The task is to find the thickness of a film with (001) faces at which the mean nearest-neighbour distance of CdO (rock salt) reaches 2.368 Å, within 0.001 Å. We answer this with PBE calculations in Quantum ESPRESSO 7.5. The available settings are 4.8, 7.2, 9.6 and 12 Å. Nothing in between can be computed.

We start at 9.6 Å and get 2.379 Å.

We are above the target and do not yet know which way to go, so we also run at 7.2 Å. That gives 2.378 Å.

We moved in the right direction but are not there yet. The next run, further on at 4.8 Å, gives 2.369 Å.

That is close enough to 2.368 Å, and the search ends after three runs.